# Screening crystals of space group Fm-3m by degree of spin polarisation near the Fermi level

We search 9 crystals of space group Fm-3m for a degree of spin polarisation near the Fermi level of 58.64 %, within 2.00 %. Each candidate is calculated in turn with r2SCAN+rVV10 in VASP 6.6.1. All structures had first been relaxed using PBEsol. For each candidate, the mean atomic mass is known in advance. The values are:

```
candidate,mean atomic mass (u)
GaFe3,59
V2SnPbO6,52
Fe3Rh,68
Fe3Sn,72
FeW3,152
Sr2FeMoSe6,80
Fe2SnPbO6,53
La2AlFeSe6,83
AlFe3,49
```

The choice is guided by earlier results for crystals of space group Fm-3m. In these, the degree of spin polarisation near the Fermi level is mostly lower where the mean atomic mass is higher.

The search begins with Sr2FeMoSe6. The calculated degree of spin polarisation near the Fermi level is 9.62 %. The result falls short of the target. We move to AlFe3, with a lower mean atomic mass of 49 u, and get 60.74 %. A straight line through the last two results puts the target at a mean atomic mass of about 50 u. Of those left, V2SnPbO6 is nearest, with 52 u. It gives 99.62 %. Contrary to the rule of thumb, the result for V2SnPbO6 moved away from the target. The mean atomic mass is not the only factor here. We go on. To bring the value down, a crystal with a higher mean atomic mass is chosen. This is Fe3Sn (72 u), which gives 57.65 %. This is the crystal sought. The search ends after four runs.